# Biaxial strain in the (100) plane needed for the target density of Ag5Cl4F (I4/mmm)

The task is to find the biaxial strain in the (100) plane giving Ag5Cl4F (I4/mmm) a density of 5.632 g/cm³, to within 0.004 g/cm³. Runs are done with PBEsol in GPAW. At present, runs can be done only at 0, +1, +2 and +3 %.

At 0 %, the first run gives 5.688 g/cm³.

It is known that stretching a crystal usually lowers its density. With the value too high, the next setting is +1 %, and it gives 5.663 g/cm³.

A linear estimate from the last two runs puts the target near +2.2 %. We run at +2 %, the closest available setting, and get 5.634 g/cm³.

That lies within tolerance of the target of 5.632 g/cm³. The search ends after three runs.